## Screening of crystals of three elements for Young's modulus

Which of 14 crystals of three elements has a Young's modulus of 238 GPa, within 10 GPa? To answer this, the Young's modulus is calculated for one candidate at a time with LAK in VASP 6.6.1.

Values of the volume per atom, taken from earlier calculations, are shown for every candidate in the table.

```
candidate         structure  volume per atom (Å³)
Al3As2P               I-4m2                22.569
SrTiO3     cubic perovskite                12.258
Al3Sb2As               P3m1                28.297
CaSnO3     cubic perovskite                13.109
SrHfO3     cubic perovskite                14.065
SrPbO3     cubic perovskite                15.645
ZrGeO3     cubic perovskite                14.301
Li2IBr               P4/mmm                24.985
KPbCl3     cubic perovskite                36.947
KTaO3      cubic perovskite                12.924
BaHF           half-Heusler                20.862
AlInAs2               P-4m2                26.513
Li4I3Br               Pm-3m                26.806
SrSnO3     cubic perovskite                13.582
```

Among crystals of three elements, a larger volume per atom has mostly gone with a lower Young's modulus in earlier results. The choice of candidate follows this.

The first candidate is KTaO3, with a calculated Young's modulus of 328 GPa.

A larger volume per atom is needed after this high result, and BaHF, at 20.862 Å³, is calculated next, giving 60 GPa.

A linear estimate puts the target at a volume per atom of about 15.590 Å³. Of the remaining crystals, SrPbO3 is nearest, at 15.645 Å³, and it yields 170 GPa.

Because the last result is too low, CaSnO3 is chosen next for its smaller volume per atom, 13.109 Å³. It yields 236 GPa.

That crystal meets the target of 238 GPa, and the search stops here.